For Na2O (antifluorite) we are looking for the pressure that gives a mean nearest-neighbour distance of 2.3609 Å, with a tolerance of 0.0050 Å. The calculations use rev-vdW-DF2 in CP2K. The list of possible settings is short: 0, 2.5, 5 and 7.5 GPa. Nothing outside that list can be run.

The first run is at 7.5 GPa, and it gives 2.3062 Å. Here the physics tells us where to go: pressure usually brings the atoms closer together. Our value is too low, so we step to 5 GPa and get 2.3319 Å. If we draw a straight line through the last two points, it hits the target near 2.2 GPa. So we run at 2.5 GPa, the closest available setting, and get 2.3625 Å. That falls within the tolerance, so we are done.